The strain along [001] under uniaxial stress is sought at which the uniaxial stress of Y2AlGa2InN6 (P1) comes to -0.91 GPa, to within 0.20 GPa. Runs use PET-OMAD-S with UPET. Calculations are available only at -1.5, -0.75, +0.75 and +1.5 %.

A first calculation at +1.5 % yields 2.08 GPa. The value so far is too high. Since more stretching needs more tensile stress, the next run uses -0.75 %, which gives -0.95 GPa. With this run the target of -0.91 GPa is reached within the tolerance, after two runs in all.